Exercise: at which biaxial strain in the (001) plane does the minimum direct gap of BaSnO3 (cubic perovskite) reach 3.12 eV, within 0.04 eV? Calculations with G0W0@PBE in ABINIT answer this. The geometries come from an earlier relaxation with another method, PBEsol. The search is restricted to -3, -2, -1 and 0 %, since no other settings can be run.

The first run, at 0 %, gives 2.62 eV.

Since the first run sat at the end of the range and came out too low, the search can move in one direction only. Step: −2 %, giving 3.10 eV.

The result meets the target 3.12 eV within the tolerance, so no further run is needed.